## Which pressure puts the volume per atom of LiTa2AgS6 (Cmmm) where we want it

The question is at which pressure the volume per atom of LiTa2AgS6 (Cmmm) reaches 18.27 Å³, within 0.06 Å³. I answered it with PBEsol calculations in VASP. The settings available are 0, 1.5, 3, 4.5 and 6 GPa. No other values can be run.

At 0 GPa the result is 19.39 Å³. At this point the result is too high. The physics helps here: pressure lowers the volume per atom. So 1.5 GPa is the sensible next step, and it returns 19.07 Å³. Right direction, not far enough yet. The run at 3 GPa gives 18.78 Å³. Drawing a straight line through the last two points puts the target near 5.6 GPa. The closest setting I can use is 6 GPa, and it gives 18.25 Å³. That is within the tolerance, so the search stops here.